### AlInTe2 (R-3m): uniaxial stress against strain along [11-20] under uniaxial stress

Problem: find the strain along [11-20] under uniaxial stress at which the uniaxial stress of AlInTe2 (R-3m) reaches -0.5 GPa within 0.1 GPa. The uniaxial stress is calculated with PBE in VASP. Runs can be performed at -2.4, -1.2, +1.2 and +2.4 %, and at no other setting.

At -2.4 % the calculation yields -1.2 GPa. Present result: too low. Relevant relation: more stretching needs more tensile stress. Next setting: -1.2 %. Result at -1.2 %: -0.5 GPa. The result lies within the tolerance, so the search ends here.